We look for a longitudinal speed of sound of 4.65 km/s, to within 0.20 km/s, among 13 crystals of space group Pm-3m that contain nitrogen, calculating the candidates one by one with PBEsol in the unnamed code. The mean atomic mass of each candidate is already known and is listed below.

```
candidate  mean atomic mass (u)
Zr4AsN3                      60
Sc3AgN                       51
Mg3GaN                       31
MgHf3N4                      77
ZrV3N4                       38
HfTi3CN3                     47
Zr3HfCN3                     63
Y3CdN                        79
GaCd3N                       84
La3AlN                       92
HfTa3CN3                     97
Zr4C3N                       52
CdNi3N                       60
```

Among crystals of space group Pm-3m that contain nitrogen, a higher mean atomic mass has mostly gone together with a lower longitudinal speed of sound in earlier results. This helps us decide which candidate to try.

For the first candidate, Mg3GaN, the calculation gives 6.69 km/s. Too high, so we move to a higher mean atomic mass and try Zr4AsN3 (60 u). Its result is 7.10 km/s. The result for Zr4AsN3 moved away from the target, against the rule of thumb, so the mean atomic mass is not all that counts. We carry on with the search. To bring the result down, we choose La3AlN, whose mean atomic mass is higher at 92 u. The calculation gives 4.69 km/s. This crystal meets the target of 4.65 km/s within the tolerance, which ends the search after three runs.